## Screening crystals that contain lithium by maximum zone-centre phonon frequency without LO shift

The question: which of 12 crystals that contain lithium has a maximum zone-centre phonon frequency without LO shift of 369 cm⁻¹, within 9 cm⁻¹? The maximum zone-centre phonon frequency without LO shift is calculated with PBEsol in GPAW 26.7.0, one candidate at a time.

Earlier calculations give the mean nearest-neighbour distance of each candidate. The table lists these values.

```
candidate	structure	mean nearest-neighbour distance (Å)
Li5Zr2	R-3m	2.7095
LiInSi	half-Heusler	2.6829
LiAuSe	P6_3/mmc	2.7115
LiScS2	P-6m2	2.4996
Li2TiAl	Heusler	2.6670
LiBeAs	P4/nmm	2.4325
Li2CdSn	Heusler	2.8665
Cs2LiBiCl6	P4/mmm	2.8071
LiCdAuSn	F-43m	2.8979
Li2PdSb	F-43m	2.7306
LiMgSn	half-Heusler	2.7527
SrLi2Ga2	I4/mmm	2.7049
```

We know something from earlier results. In crystals that contain lithium, the maximum zone-centre phonon frequency without LO shift is mostly lower when the mean nearest-neighbour distance is larger. The search uses this.

The search begins with Li2TiAl, which gives 473 cm⁻¹. We are above the target. We pick a crystal with a larger mean nearest-neighbour distance. That is Cs2LiBiCl6, with 2.8071 Å, and it gives 255 cm⁻¹. The linear estimate from the last two results is a mean nearest-neighbour distance of about 2.7338 Å. Among the remaining candidates, Li2PdSb is nearest, with 2.7306 Å. The result is 371 cm⁻¹. This is the crystal we wanted. No further candidates are needed.